# How the share of Zn replaced by Ga sets the maximum gap near the Fermi level of Zn4SeS3 (Pm)

Using GPAW with PBE, we search for the share of Zn replaced by Ga at which the maximum gap near the Fermi level of Zn4SeS3 (Pm) comes to 1.54 eV within 0.07 eV. The calculations are limited to a fixed set of settings, namely 0, 6.25, 12.5 and 25 %.

A first calculation at 25 % yields 0.73 eV. Next came 12.5 %, which gave 1.06 eV. It was chosen because the first run, made at the outermost setting, had produced a value that was too low, leaving only the settings on one side.

We are heading in the right direction but are not there yet. A run at 0 %, further along, gives 1.67 eV. Since the results at 0 % and 12.5 % bracket the target, the next run is at 6.25 %, in between. It yields 1.32 eV. The search ends without a setting that meets the tolerance. The target of 1.54 eV lies between the results for 0 % and 6.25 %, two neighbouring settings, but neither is close enough. The nearer of the two is 0 %, with 1.67 eV, and a straight line between the two results reaches the target at about 2.3 %.